The question is at which biaxial strain in the (0001) plane the strain normal to the plane of AlFeBi2O6 (R3) equals 1.156 %, to within 0.100 %. It is answered by PET-OMat-S calculations carried out in UPET. Runs are available only at the following settings: -2, -1, +1 and +2 %.

Starting at +1 %, the result is −0.491 %. The current result is too low. It is known that a crystal that is stretched in a plane usually gets thinner across it. Accordingly, −2 % is chosen next. Result: 1.216 %. The tolerance is met. No further runs are made.